## Screening point defects in crystals that contain nitrogen for a set change in volume per atom

We have 9 point defects in crystals that contain nitrogen and want one with a change in volume per atom of 3.6 %, give or take 0.4 %. Each candidate gets its own rev-vdW-DF2 calculation in CP2K.

The following table collects the distance to the site's neighbours of each candidate, as known from earlier calculations.

```
candidate,crystal structure,defect,mean distance to neighbours (Å)
Al2PN,R3m,"C-doped, cell of 28 atoms",2.02
HfTi4CN4,R3m,8.33% Se,2.47
TaNb3N4,P-6m2,"W-doped, cell of 32 atoms",2.19
HfTi2N3,Immm,16.7% P,2.42
Lu3Sc2N5,R-3m,6.67% O,2.38
ZrAlMoN3,I4mm,6.67% S,2.44
ZrTi3NbN5,I4mm,20% S,2.58
Al2Ga4PN5,P3m1,5% O,2.03
NbWCN,P3m1,11.1% Ta,2.23
```

In earlier results for point defects in crystals that contain nitrogen, candidates whose distance to the site's neighbours is larger mostly have a change in volume per atom that is larger. This guides which one the search tries.

We begin with Lu3Sc2N5 with 6.67% O, which gives -0.3 %. Since the value lies below the target, we choose ZrTi3NbN5 with 20% S for its larger distance to the site's neighbours, 2.58 Å. Its result is 13.7 %. A linear estimate places the target at a distance to the site's neighbours of about 2.44 Å. The candidate nearest to that is ZrAlMoN3 with 6.67% S, at 2.44 Å, and it gives 3.4 %. This crystal fits the target, and the search finishes after three runs.